## A worked example: screening crystals that contain gallium by minimum direct gap

Which of these 9 crystals that contain gallium has a minimum direct gap of 1.1 eV, to within 0.1 eV? To find out, we calculate the minimum direct gap for one candidate at a time, using optB88-vdW in CP2K. Earlier calculations give us the formation energy of every candidate. These values are collected in the following table.

| candidate | structure | formation energy (eV/atom) |
|---|---|---|
| AlGa4N5 | I-4m2 | −0.788 |
| GaInSe2 | P6_3mc | −0.539 |
| Sc2Al3GaN6 | Cm | −1.455 |
| GaInS2 | P-3m1 | −0.698 |
| Al6GaSbAs6 | R3m | −0.529 |
| Sc2GaIn3N6 | Cm | −0.643 |
| Na2GaInS4 | I-4 | −1.064 |
| LuGaN2 | R-3m | −1.063 |
| GaInAsCl | R3m | −0.472 |

When we choose among the candidates, a pattern from earlier results helps. In crystals that contain gallium, those with a higher formation energy mostly have a smaller minimum direct gap.

The first candidate is AlGa4N5. Its minimum direct gap comes out as 1.8 eV. Since the value exceeds the target, the next candidate should have a higher formation energy. The calculation for GaInAsCl, whose formation energy is −0.472 eV/atom, gives 1.2 eV. That is within the tolerance, which means we have found the crystal we wanted.